**Determining the biaxial strain in the (0001) plane needed for a given density of WMoSe2S2 (P-6m2)**

In this example we ask at which biaxial strain in the (0001) plane the density of WMoSe2S2 (P-6m2) reaches 7.45 g/cm³, within 0.01 g/cm³. We answer the question with calculations using PBE+D3(BJ) in VASP. Only the settings -1, -0.5, 0, +0.5 and +1 % are available for the calculations.

At 0 %, the calculated value is 7.50 g/cm³. The current value is too high. From physics we expect the following: stretching a crystal usually lowers its density. Following this, we continue with +0.5 % and obtain 7.43 g/cm³. The search ends without a setting that meets the tolerance. The target of 7.45 g/cm³ lies between the results for 0 % and +0.5 %, which are neighbouring settings, but neither result is close enough. The closer of the two is +0.5 %, with 7.43 g/cm³. A straight line between the two results reaches the target at about +0.36 %.